**Films that contain aluminium screened for a given electron affinity**

We searched 9 films that contain aluminium for one with an electron affinity of 3.7 eV, within 0.1 eV, calculating the electron affinity of each candidate in turn with PBEsol in GPAW 26.7.0. The table below gives the band gap for each candidate, taken from calculations made earlier.

```
candidate         crystal structure    film  band gap (eV)
Al4GaAs5(010)                    Cm   8.0 Å            1.0
AlGa4SbAs4(010)                  Cm   8.1 Å            0.9
Al2O3(010)                     Pbcn   9.6 Å            2.5
Al2SiO5(001)                   Cmcm   9.1 Å            5.1
Al2In3As2P3(010)                 Cm   6.1 Å            0.4
GaAlN2(11-20)                   R3m   9.4 Å            2.1
AlInSbAs(11-20)                P3m1   6.5 Å            0.7
YAlO3(100)                     Pnma  10.7 Å            3.6
NbAlO4(100)                    C2/m   5.8 Å            3.7
```

Earlier results for films that contain aluminium showed that those with a larger band gap mostly had a smaller electron affinity, and this guided the choice of candidates.

Al2In3As2P3(010) was taken first, and its electron affinity came out at 4.8 eV. The result was above the target, and we moved to a larger band gap with YAlO3(100) (3.6 eV), which gave 2.8 eV. A straight line through the last two results put the target at a band gap of about 2.2 eV. Of the candidates left, GaAlN2(11-20) came nearest, at 2.1 eV, and it gave 3.7 eV. With this result close enough to 3.7 eV, the search among the crystals was complete.